## A search among crystals that contain germanium for a prescribed minimum direct gap

Among 10 crystals that contain germanium, we seek one with a minimum direct gap of 1.387 eV to within 0.100 eV, calculating the minimum direct gap with LDA in GPAW for one candidate at a time. Prior to these calculations, all structures were relaxed using PBEsol. The table below lists the previously known mean atomic mass of each candidate.

\begin{tabular}{lrr}
\hline
candidate & structure & mean atomic mass (u) \\
\hline
Si2GeSnO8 & P3m1 & 31.3 \\
Ge2N2O & Cmc2\_1 & 37.9 \\
BaGeO3 & P6\_3/mmc & 51.6 \\
Cs4ZrGeCl12 & R-3m & 62.3 \\
GeSnTe2 & R-3m & 111.6 \\
Zn2GeO3 & P6\_3mc & 41.9 \\
MgZnGe2O6 & R3 & 33.1 \\
Ge2SnO6 & C222 & 40.0 \\
Y2SiGeO7 & Cm & 35.5 \\
HfGeSn2O8 & Pmmm & 51.4 \\
\hline
\end{tabular}

Among crystals that contain germanium, previous calculations show that a higher mean atomic mass generally accompanies a smaller minimum direct gap. The selection is informed by this correlation.

1. The first candidate, MgZnGe2O6, gives a minimum direct gap of 3.055 eV.
2. The result is above the target, so Cs4ZrGeCl12, with a higher mean atomic mass of 62.3 u, is calculated next and gives 2.406 eV.
3. From a linear estimate through the last two points, the target should lie at a mean atomic mass of approximately 108.1 u. We therefore calculate GeSnTe2 (111.6 u), the nearest remaining candidate, obtaining 0.203 eV.

On the basis of the results obtained and the rule guiding the search, the sought crystal is expected to have a mean atomic mass between 62.3 u and 111.6 u. None of the remaining untested candidates falls within this interval, and the search therefore ends without a match after three runs. The closest result was obtained for Cs4ZrGeCl12, at 2.406 eV.